We wish to identify which of 9 films that contain nickel comes within 0.08 μB of a maximum atomic spin moment of 0.80 μB. Each candidate is calculated separately in Quantum ESPRESSO with PBE. It should be mentioned that the crystal structures were taken from an earlier relaxation with PBEsol. The table below lists the density of states near the Fermi level of each candidate, as known from earlier calculations.

\begin{tabular}{lrrr}
\hline
candidate & crystal structure & film & DOS within 0.2 eV of the Fermi level (states/eV per atom) \\
\hline
NiRh4(110) & – & 13 Å, Ni at the surface & 1.56 \\
FeNiPt2(110) & Pmmm & 8.6 Å & 1.06 \\
NiO(001) & rock salt & 6.1 Å & 0.81 \\
MgNiO2(001) & – & 8 Å, Ni at the surface & 0.29 \\
FeNiAs2(11-20) & – & 7 Å, Fe at the surface & 0.76 \\
FeCoNi(11-20) & P3m1 & 6.1 Å & 1.19 \\
Ni3Pd2(001) & – & 9 Å, Pd at the surface & 1.49 \\
NiPtIr(0001) & – & 13 Å, Ir at the surface & 1.48 \\
FeNi3Pt(100) & – & 7 Å, Pt at the surface & 1.10 \\
\hline
\end{tabular}

Within films that contain nickel, earlier results show that the maximum atomic spin moment is mostly smaller when the density of states near the Fermi level is higher. This observation guides the choice that follows. To begin with, we calculate NiRh4(110) and find a maximum atomic spin moment of 0.00 μB. We are below the target, so we look for a lower density of states near the Fermi level. The choice falls on FeCoNi(11-20), with 1.19 states/eV per atom, which gives 2.90 μB. A straight line through the last two results places the target at a density of states near the Fermi level of about 1.46 states/eV per atom. Of the remaining candidates, NiPtIr(0001) comes nearest, with 1.48 states/eV per atom, and it gives 0.85 μB. Its value matches the target of 0.80 μB within the tolerance, so this crystal is the one we sought.